Using VASP with PBE+D3(BJ), we search for the biaxial strain in the (0001) plane that brings the mean nearest-neighbour distance of TaMoSe4 (P-6m2) to 2.576 Å within 0.001 Å. Calculations are available only at 0, +1, +2 and +3 %.

At +3 %, the result is 2.583 Å. The result so far is too high. Given that stretching a crystal usually moves its atoms apart, +2 % is run next and yields 2.576 Å. This meets the target of 2.576 Å within tolerance, ending the search after two runs.